Calculations with GFN1-xTB in tblite 0.8.0 are used to find a suitable biaxial strain in the (11-20) plane for Si2Ge3Sn3 (P3m1). The target is a density of 4.94 g/cm³. The tolerance is 0.01 g/cm³. Runs are possible only at the following settings: -1, -0.5, 0, +0.5 and +1 %.

The first run is at 0 %. It gives 4.92 g/cm³.

The current value is too low. It is known that stretching a crystal usually lowers its density. The search therefore moves to -1 %, which gives 4.97 g/cm³.

The last two results define a straight line. This line meets the target at about -0.40 %. The next run uses the nearest setting, -0.5 %, and gives 4.94 g/cm³.

The result is close enough to the target. The search finishes after three runs.